For TaSiSnC (Pmm2), the pressure was sought at which the lattice parameter c equalled 7.2350 Å to within 0.0040 Å. The lattice parameter c was calculated with PET-OMat-S using UPET 0.3.1. Runs were possible only at the following settings: 0, 2.5, 5, 7.5 and 10 GPa.

Starting at 0 GPa, the calculation gave a value of 7.2785 Å. The current value was too high, and because pressure usually shortens the lattice parameters, the search turned to the side this implied. At 5 GPa the result was 7.2354 Å. This met the target of 7.2350 Å within the tolerance, and no further runs were made.